### Search among crystals that contain magnesium for a chosen bulk modulus

The question here is which of 13 crystals that contain magnesium has a bulk modulus of 163 GPa, within 5 GPa. The bulk modulus was calculated with MACE-MPA-0+D3(BJ) in MACE, for one candidate at a time.

For each candidate, the formation energy is already known from earlier calculations, as listed below.

| candidate | structure | formation energy (eV/atom) |
|---|---|---|
| Mg3H4O5 | P-3m1 | -2.106 |
| MgCd2HgS4 | Cm | -0.765 |
| Mg2Hg4Te3Se3 | P3m1 | -0.416 |
| MgAgPO4 | Cmcm | -2.191 |
| MgZnCd2O4 | P3m1 | -1.633 |
| MgAg2GeS4 | Aem2 | -0.588 |
| Mg2In2Te2S3 | P-3m1 | -0.848 |
| Mg5Zn3Se8 | R3m | -0.998 |
| MgZnAl4O8 | F-43m | -3.032 |
| MgZnCl4 | C2/m | -1.687 |
| Mg3ZnSi2Sn2O12 | R3 | -2.470 |
| Mg2Al2Te2S3 | P-3m1 | -1.049 |
| MgZnCd2S4 | P3m1 | -0.914 |

For crystals that contain magnesium, earlier results indicate that the bulk modulus is mostly lower where the formation energy is higher. The choice of candidates follows this trend.

For the first candidate, MgAg2GeS4, the calculation yields a bulk modulus of 59 GPa. This is below the target, so we turned to MgAgPO4, whose formation energy of -2.191 eV/atom is lower. Its result is 113 GPa. This is too low, so the next candidate should have a lower formation energy. We chose MgZnAl4O8, with a formation energy of -3.032 eV/atom, which gives 204 GPa. From the last two results, a straight line suggests a formation energy of about -2.653 eV/atom. The nearest candidate still available is Mg3ZnSi2Sn2O12, with -2.470 eV/atom, and its result is 162 GPa. This crystal satisfies the target of 163 GPa, which ends the search.